The question is at which biaxial strain in the (0001) plane the strain normal to the plane of SiC (wurtzite) reaches -0.20 %, within 0.02 %. I answer it with LDA calculations in ABINIT. The set of settings I can compute is fixed to -1, -0.5, +0.5 and +1 %, and no other setting can be checked.

I start at -1 %. The result is 0.20 %. The last run left the value too high. Given that a crystal that is stretched in a plane usually gets thinner across it, the next setting should be -0.5 %. With it I get 0.10 %. The linear estimate from the last two runs is about +1.00 %. The closest setting is +1 %. It gives -0.19 %. That meets the target of -0.20 % within the tolerance, and the search ends after three runs.